This search identifies, among 13 crystals of space group Pnma that contain oxygen, a crystal whose band gap equals 5.52 eV within 0.20 eV, calculating one candidate at a time (PBEsol, GPAW). All crystal structures had been relaxed with PBE prior to these calculations. Known values of mean atomic mass for all candidates are given below.

\begin{tabular}{lr}
\hline
candidate & mean atomic mass (u) \\
\hline
LiNbO3 & 29.6 \\
AlHO2 & 15.0 \\
InBiO3 & 74.4 \\
TiO2 & 26.6 \\
YHO2 & 30.5 \\
TeO3 & 43.9 \\
BeAl2O4 & 18.1 \\
CdAl2O4 & 32.9 \\
ScHO2 & 19.5 \\
Na2O & 20.7 \\
PbCO3 & 53.4 \\
ZnSnO3 & 46.4 \\
SeO3 & 31.7 \\
\hline
\end{tabular}

The choice is guided by earlier results for crystals of space group Pnma that contain oxygen: those with a higher mean atomic mass mostly have a smaller band gap.

For LiNbO3, the first candidate, the band gap is 2.16 eV. To raise the result, the next candidate has a lower mean atomic mass: AlHO2 at 15.0 u, yielding 5.49 eV. With this result, the crystal matching 5.52 eV is found.